One candidate at a time, calculations with PET-OMat-S in UPET 0.3.1 determine the lattice thermal conductivity at 300 K until one of 9 crystals that contain tellurium gives 3.4 W/(m K) within 0.2 W/(m K). Earlier calculations give the Debye temperature of each candidate, as the following table lists.

| candidate | structure | elastic Debye temperature (K) |
|---|---|---|
| Zn5Te4Se | R3m | 215.25 |
| MgHgTe2 | I-42d | 150.62 |
| Zn5TeSeS3 | R3m | 286.54 |
| HgCdTe2 | P-4m2 | 145.70 |
| GaCuHg2Te4 | I-4 | 169.38 |
| Mg2ZnCdTe4 | P3m1 | 180.89 |
| Zn3TeS2 | I-4m2 | 279.45 |
| Cd2TeSe | P-4m2 | 168.51 |
| ZnCd3Te4 | P3m1 | 166.42 |

Among crystals that contain tellurium, a higher Debye temperature mostly goes with a higher lattice thermal conductivity at 300 K, according to earlier results. The search uses this to choose candidates.

A calculation for Zn3TeS2, the first candidate, gives a lattice thermal conductivity at 300 K of 9.0 W/(m K). Since the value lies above the target, the search picks Mg2ZnCdTe4, whose Debye temperature of 180.89 K is lower. It gives 4.1 W/(m K). The last two results, joined by a straight line, point to a Debye temperature of about 166.81 K. ZnCd3Te4 (166.42 K) lies nearest and gives 3.3 W/(m K). This crystal is the one the search looks for, so the search stops here.